Finding a match for a given density in crystals of space group P6/mmm

Search among 9 crystals of space group P6/mmm for a density of 6.23 g/cm³, tolerance 0.10 g/cm³. Method: revTPSS in VASP, one candidate per run.

The mean atomic mass of each candidate is already known:

| candidate | mean atomic mass (u) |
|---|---|
| LaCu5 | 76 |
| LaGa2 | 93 |
| SrGa2 | 76 |
| YGa2 | 76 |
| LaZn3Si2 | 65 |
| LaPd5 | 112 |
| Ti | 48 |
| Zr | 91 |
| ScGa2 | 61 |

Earlier results for crystals of space group P6/mmm show that a higher mean atomic mass mostly goes with a higher density. This guides the choice.

The first run is on Ti. It gives 4.76 g/cm³.

The value falls short. A crystal with a higher mean atomic mass should help. LaZn3Si2, at 65 u, gives 6.24 g/cm³.

The target was 6.23 g/cm³. This crystal meets it, so the search stops.